Among 14 crystals of space group P3m1, the aim was to find one with a maximum zone-centre phonon frequency without LO shift of 349.1 cm⁻¹ within 20.0 cm⁻¹. The maximum zone-centre phonon frequency without LO shift was calculated for one candidate at a time with SevenNet-l3i5 in SevenNet.

Previously calculated values of the bulk modulus for the candidates are summarised below.

| candidate | bulk modulus (GPa) |
|---|---|
| La5YO9 | 114.5 |
| In6As5P | 49.7 |
| MgHg2SeS2 | 45.5 |
| AgSbTeSe | 54.0 |
| Mg2Hg2SeS3 | 48.1 |
| TaSi7Ge4C4 | 116.0 |
| ZnSiN2 | 180.0 |
| Ta2CrWP4 | 187.8 |
| SiSnC2 | 176.8 |
| Al3NiAg | 114.0 |
| ScInO3 | 120.7 |
| Ti3V3Al2C4 | 158.1 |
| VMoN2 | 304.6 |
| GaInBAs3 | 57.1 |

Earlier results for crystals of space group P3m1 showed that those with a higher bulk modulus mostly had a higher maximum zone-centre phonon frequency without LO shift. This guided the choice of candidates. Starting with MgHg2SeS2, we obtained 287.2 cm⁻¹. The result was too low, so a crystal with a higher bulk modulus was chosen next: GaInBAs3, with a bulk modulus of 57.1 GPa. It gave 619.6 cm⁻¹. The next candidate, Mg2Hg2SeS3, was chosen for its lower bulk modulus of 48.1 GPa, because the previous value was too high. It gave 329.1 cm⁻¹. This matched the target of 349.1 cm⁻¹ within the tolerance, so this crystal was the one being looked for.